### Searching crystals of space group P-62m for a target density

We calculate the density of 8 crystals of space group P-62m one after another, with PET-OMAD-S+D3(BJ) in UPET 0.3.1, until one lands within 0.10 g/cm³ of 2.45 g/cm³.

The mean atomic mass of each candidate, known beforehand, appears below.

```
candidate    mean atomic mass (u)
ScB5N6                       15.3
Ca3Ag3Sb2As                  84.7
Mg4AsCl5                     34.9
Mg4AsBr5                     57.2
Mg4AsBr3Cl2                  48.3
GaB5N6                       17.3
Ca3Ag3AsP2                   64.5
AlB5N6                       13.8
```

The choice follows a trend seen in earlier results for crystals of space group P-62m. Those with a higher mean atomic mass mostly have a higher density.

The search begins with Ca3Ag3Sb2As, whose density is 6.51 g/cm³. The value is too high. Next comes ScB5N6, with a lower mean atomic mass of 15.3 u, and it gives 2.75 g/cm³. The result exceeds the target. We move to a lower mean atomic mass and pick AlB5N6 (13.8 u), which gives 2.48 g/cm³. This crystal is the one the search looks for, and the search ends after three runs.